A target band gap among crystals of space group P-43m that contain selenium

Task: among 9 crystals of space group P-43m that contain selenium, find one whose band gap is 1.234 eV, within 0.070 eV. The band gap comes from LDA calculations in GPAW, done one at a time. The structures were relaxed with a different method, PBE, before these calculations. The table below gives the mean atomic mass of each candidate, known in advance.

\begin{tabular}{lr}
\hline
candidate & mean atomic mass (u) \\
\hline
NaLi3TiSe4 & 45.28 \\
TaCu3Se4 & 85.93 \\
Cd4Te3Se & 113.93 \\
CdNiAg3Se4 & 90.07 \\
NaTiCu3Se4 & 64.15 \\
Na3SrYSe4 & 62.38 \\
Na3YMgSe4 & 55.34 \\
Na3CaYSe4 & 57.09 \\
Na3YZnSe4 & 59.90 \\
\hline
\end{tabular}

In crystals of space group P-43m that contain selenium, as earlier results show, the band gap mostly falls as the mean atomic mass rises: a higher mean atomic mass goes with a smaller band gap. This guides the search. CdNiAg3Se4 is calculated first. The result is 0.000 eV. That is too low, so the next candidate has a lower mean atomic mass: Na3CaYSe4, with 57.09 u. It gives 2.221 eV. A linear estimate through the last two points gives a mean atomic mass of about 71.75 u. The nearest candidate still untried is NaTiCu3Se4, at 64.15 u, and it gives 1.205 eV. This is the crystal the search was aiming for.